Solving for the strain along [110] under uniaxial stress at which InP (zinc blende) reaches a target phonon-limited electron mobility at 300 K

We seek the strain along [110] under uniaxial stress at which InP (zinc blende) has a phonon-limited electron mobility at 300 K of 3741.6 cm²/(V s), within 20.0 cm²/(V s). The calculations use PBEsol in Quantum ESPRESSO 7.5. Mobilities combine HSE06 bands (VASP) with GGA electron–phonon couplings (Quantum ESPRESSO). Only the following settings can be computed: -2.4, -1.2, 0, +1.2 and +2.4 %.

A run at 0 % comes first. It returns 3694.8 cm²/(V s). The result falls short of the target. We need a second point to see the trend. At −1.2 %, the value is 3682.3 cm²/(V s).

The step made things worse. We go the other way, to +1.2 %. This gives 3798.2 cm²/(V s). No available setting meets the target of 3741.6 cm²/(V s). It falls between the results for 0 % and +1.2 %. These two settings are neighbours. Neither is close enough. The nearer one is 0 % at 3694.8 cm²/(V s). Linear interpolation puts the target near +0.5 %.